### Selecting a crystal with a target band gap from crystals of 6 elements

We searched 8 crystals of 6 elements for a crystal whose band gap equals 3.8 eV to within 0.1 eV, calculating one candidate at a time with LDA in VASP.

The formation energy of each candidate, known from earlier calculations, is listed below.

```
candidate              formation energy (eV/atom)
Cs2Zn2B2AsP3O16 (P1)                      -2.4161
CsZnBAsPO8 (P1)                           -2.2573
SnH5CIBr2N2 (Pm)                          -0.6288
YSc2AlGaIn3N8 (Cm)                        -0.9981
Y2ScAlGaIn3N8 (Cm)                        -0.9608
Cs2Zn2B2As3PO16 (P1)                      -2.1010
SnH5CI2BrN2 (Pm)                          -0.6098
Sc3Al3Ga2In3BN12 (P3)                     -1.0796
```

Among crystals of 6 elements, earlier results showed that the band gap was mostly smaller where the formation energy was higher, and candidates were chosen accordingly.

Starting with YSc2AlGaIn3N8, we obtained 1.2 eV.

As the last result was too low, the search moved to a lower formation energy and took CsZnBAsPO8 (-2.2573 eV/atom), giving 4.0 eV.

A linear estimate from the two most recent results put the target near a formation energy of -2.1674 eV/atom. The closest remaining candidate was Cs2Zn2B2As3PO16, with -2.1010 eV/atom, which yielded 3.8 eV.

With this result, the crystal that was looked for had been found.